## Pressure needed to reach a target maximum zone-centre phonon frequency without LO shift for MgS (rock salt)

Goal: find the pressure at which MgS (rock salt) has a maximum zone-centre phonon frequency without LO shift of 332.02 cm⁻¹ within 6.00 cm⁻¹, using PET-OMAD-S calculations in UPET 0.3.1. Sampling is restricted to 0, 5, 10 and 15 GPa, with nothing in between.

At 0 GPa, the first run gives 250.04 cm⁻¹. With the first run at a limit of the range and its value too low, the remaining choices all lie on one side. The run at 5 GPa yields 296.47 cm⁻¹. Following a straight line through the last two runs leads to about 8.8 GPa. At 10 GPa, nearest to that, the result is 329.05 cm⁻¹. This falls within the tolerance, so the search for 332.02 cm⁻¹ ends with three runs.